This search covers 15 crystals of three elements. The goal is a band gap of 1.44 eV within 0.10 eV, and we calculate candidates one at a time using HSE06 in VASP 6.6.1. The geometries come from an earlier relaxation with r2SCAN. We already have the mean atomic mass for all candidates, as listed below.

| candidate | mean atomic mass (u) |
|---|---|
| Ga2TeS (Fmmm) | 75 |
| Ca2SnO4 (Imma) | 38 |
| TiSnO3 (Imma) | 43 |
| TaNb2N3 (P-6m2) | 68 |
| CsNbO3 (cubic perovskite) | 55 |
| TiTl2F6 (P-3m1) | 63 |
| SrRuO3 (I4/mcm) | 47 |
| ZnGeO2 (Cmmm) | 43 |
| In3AsN2 (I-4m2) | 75 |
| Mg2SbN3 (Cmc2_1) | 35 |
| Hg5TeSe4 (I-4m2) | 145 |
| Bi2SeO2 (I4/mmm) | 106 |
| SiPbAs2 (I-42d) | 96 |
| HgPbTe2 (P4/mmm) | 166 |
| Cd3TeS2 (C2/m) | 88 |

For crystals of three elements, earlier calculations suggest that the mean atomic mass and the band gap tend to move in opposite directions: a higher mean atomic mass mostly means a smaller band gap. That guides which candidate to try. First up is Ga2TeS, with a band gap of 0.30 eV. Below the target. SrRuO3 has a lower mean atomic mass, 47 u, and gives 0.00 eV. This time the rule of thumb did not hold: SrRuO3 took us further from the target. So the mean atomic mass is not all that matters here. The search goes on. Because the last result falls short of the target, Mg2SbN3 is taken next for its lower mean atomic mass of 35 u. Its result is 2.72 eV. Being too high, this points towards a higher mean atomic mass. The candidate TiSnO3, with a mean atomic mass of 43 u, gives 1.51 eV. That meets the target: TiSnO3 gives 1.51 eV, close enough to 1.44 eV. This took four runs.